At what share of P replaced by As does AlGaPN (R3m) reach a volume per atom of 16.113 Å³, within 0.040 Å³? I addressed this with a series of MACE-MPA-0 calculations in MACE 0.3.16. Calculations can be carried out only at the following settings: 0, 25, 50, 75 and 100 %.

I started the search at 0 %, which gave 15.890 Å³.
My first run, at an end of the range of settings, fell short of the target. With every remaining setting on one side of it, I continued with 25 % and obtained 16.105 Å³.
The result agrees with the target within the tolerance, and the search was complete after two runs.